This search asks which pressure gives HfN (rock salt) a density of 15.2 g/cm³, within 0.1 g/cm³. The calculations are done with LDA in VASP. Runs can be done at 0, 5, 10 and 20 GPa, but not at any setting in between or beyond.

Our starting point is 10 GPa, which gives 14.8 g/cm³.

The value we have is too low, and we know that pressure raises the density. That points us to 20 GPa. This run gives 15.2 g/cm³. That falls close enough to 15.2 g/cm³, and the search is done.